# Strain along [100] under uniaxial stress required for a target density in AlGaB2N4 (Amm2)

Target: a density of 4.308 g/cm³ for AlGaB2N4 (Amm2), within 0.004 g/cm³. Parameter: strain along [100] under uniaxial stress. Method: vdW-DF-cx in SIESTA. Only the settings -1, 0, +1 and +2 % can be run.

The first run, at 0 %, gives 4.335 g/cm³.

The last value is too high. Because stretching a crystal usually lowers its density, the search moves to +1 %. The result there is 4.306 g/cm³.

This meets the target of 4.308 g/cm³ within the tolerance, and the search stops here.